The search ran over 13 crystals of space group Ima2, looking for a minimum direct gap of 5.03 eV within 0.20 eV. Candidates were calculated one after another with r2SCAN in VASP 6.6.1. The table below gave the mean atomic mass of each candidate, known before the search started.

| candidate | mean atomic mass (u) |
|---|---|
| MgSnTeSe | 87.4 |
| In2TeS | 97.3 |
| PtSnSeS3 | 81.5 |
| CdHgSeS | 106.0 |
| HfSiO4 | 45.1 |
| Ba2In2O5 | 64.9 |
| GeSnN2 | 54.8 |
| SnSiO4 | 35.1 |
| In2TeO | 93.3 |
| SiGeO4 | 27.5 |
| Ga2TeSe | 86.5 |
| YInTeSe | 102.6 |
| CdSnTeSe | 109.4 |

Earlier results for crystals of space group Ima2 showed that those with a higher mean atomic mass mostly had a smaller minimum direct gap. We used that to guide the choice.

1. The first candidate was Ba2In2O5, and its minimum direct gap came out as 1.39 eV.
2. To bring the value up, the next pick had a lower mean atomic mass. It was SiGeO4, whose mean atomic mass was 27.5 u, and the result was 4.91 eV.

That matched 5.03 eV, which made this the crystal we had been after.